**Finding the biaxial strain in the (001) plane that gives Si3N4 (I-43d) a chosen density**

The question here is at which biaxial strain in the (001) plane the density of Si3N4 (I-43d) reaches 3.461 g/cm³, within 0.005 g/cm³. We answer it with calculations using r2SCAN+rVV10 in the unnamed code. Keep in mind that runs exist for 0, +1, +2 and +3 % only.

Starting at +3 %, we obtain 3.397 g/cm³.

At this point the result is too low. It is known that stretching a crystal usually lowers its density. The search therefore continues with +2 %, and the value becomes 3.430 g/cm³.

A straight line through the last two runs reaches the target at about +1.1 %. The nearest setting available is +1 %, which gives 3.463 g/cm³.

That is close enough to the target of 3.461 g/cm³, and the search ends after three runs.